Finding the pressure that gives Ti3Nb2N5 (R-3m) its target mean nearest-neighbour distance

This memo tracks a search: for Ti3Nb2N5 (R-3m), what pressure brings the mean nearest-neighbour distance to 2.102 Å within 0.001 Å? Each run uses LDA in VASP 6.6.1. Keep in mind that the calculations can only be done at 0, 3, 6 and 12 GPa.

Starting point: 0 GPa, which gives 2.109 Å.

So far the result is too high. We know that pressure usually brings the atoms closer together, so that points to 6 GPa as the next setting. It gives 2.096 Å.

A straight line through the last two runs reaches the target at about 3.2 GPa. The nearest available setting is 3 GPa, which gives 2.102 Å.

Good enough: it is inside the tolerance band around 2.102 Å, so no further runs are needed.